The aim is to find the pressure at which ZnCd2F6 (Immm) has a minimum direct gap of 3.43 eV, to within 0.02 eV. I use rev-vdW-DF2 in Quantum ESPRESSO. Runs are available at 0, 3, 6 and 12 GPa and at no other settings.

I start at 6 GPa and obtain 3.24 eV. The value falls short of the target. With only one run I cannot tell which way to go, so I try 3 GPa, which gives 3.13 eV.

Drawing a straight line through the last two results puts the target near 11.2 GPa. At 12 GPa, the nearest setting, I obtain 3.42 eV. It matches the target of 3.43 eV within the tolerance. Search complete.

The table below lists every run described above, in the order I made them.

\begin{tabular}{lr}
\hline
pressure (GPa) & minimum direct gap (eV) \\
\hline
6 & 3.24 \\
3 & 3.13 \\
12 & 3.42 \\
\hline
\end{tabular}